Finding the share of Se replaced by S that gives TaNbTe2Se2 (single layer) a desired mean nearest-neighbour distance

At which share of Se replaced by S does the mean nearest-neighbour distance of TaNbTe2Se2 (single layer) come to 2.593 Å, within a tolerance of 0.004 Å? To answer this, a series of PBE calculations was run in CP2K 2026.2. Calculations are available only at 0, 25, 50, 75 and 100 %, so the answer can be given only in terms of these settings.

The search begins at 100 %, where the calculation yields 2.573 Å.

The opening run used a setting at the limit of the range, and its value turned out to be too low. This left only one side of the range open, so the search moved on to 75 %, where the value was 2.583 Å.

A linear estimate based on the last two runs puts the target near 50 %. Since the closest setting available is 50 %, the run is made there, with a result of 2.593 Å.

The result is thus within the tolerance, which concludes the search after three runs.